This search aimed to find, among 10 crystals that contain scandium, one whose band gap came within 0.200 eV of 1.926 eV. Each candidate was calculated in turn with LDA using SIESTA.

The table below gives the mean atomic mass of every candidate, which was known beforehand.

```
candidate              mean atomic mass (u)
Sc2GaInO6 (P-6m2)                      37.0
ScCu (CsCl type)                       54.3
ScNiBi (half-Heusler)                 104.2
ScPO4 (I4_1/amd)                       23.3
BaSc2B2O7 (R32)                        30.1
Sc2InN3 (P-3m1)                        41.1
ScPt (CsCl type)                      120.0
Sc2ZnSiO6 (I4/m)                       27.9
Y2ScAlO6 (R3)                          34.6
ScTaPb2O6 (P4/mmm)                     73.6
```

Among crystals that contain scandium, earlier results had shown that a higher mean atomic mass was mostly accompanied by a smaller band gap. I used this to choose the next candidate. Starting with ScPO4, the band gap was found to be 4.701 eV. Since the result was too high, the next candidate was chosen with a higher mean atomic mass. This was ScCu (54.3 u), which gave 0.000 eV. A straight line through the last two results placed the target at a mean atomic mass of about 41.6 u. Of the remaining candidates, Sc2InN3 came nearest, with 41.1 u, and gave 0.924 eV. From the last two results, a straight line suggested a mean atomic mass of about 26.8 u. Among those left, Sc2ZnSiO6 was nearest at 27.9 u, and its result was 2.055 eV. The search therefore ended with this crystal, which came within the tolerance of the target.